Search among crystals that contain phosphorus for a target formation energy

The aim is to find, among 9 crystals that contain phosphorus, one with a formation energy of −1.69 eV/atom ± 0.03 eV/atom. Candidates are calculated one by one with PBE in CP2K 2026.2. Earlier calculations provide the volume per atom for all candidates. They are listed here.

| candidate | structure | volume per atom (Å³) |
|---|---|---|
| In4AsP3 | I2_12_12_1 | 27.4 |
| LaNi2P2 | I4/mmm | 15.7 |
| SiAsPO7 | P2_1 | 10.4 |
| CaZrPd4P4 | C2/m | 16.4 |
| YGa7P8 | P3m1 | 22.1 |
| ScAl2Ga3P6 | P3m1 | 21.8 |
| Ta3NbAs4P4 | Cm | 17.3 |
| TiP | NiAs type | 15.9 |
| Al4As3P | I-42m | 22.9 |

Among crystals that contain phosphorus, earlier results link a larger volume per atom to a higher formation energy in most cases. We use this to choose.

The first candidate is Al4As3P. Its formation energy comes out at −0.54 eV/atom.

Too high. Next is SiAsPO7, whose volume per atom is smaller at 10.4 Å³. The result is −1.69 eV/atom.

That is within the tolerance, so this crystal is the one sought. The search took two runs.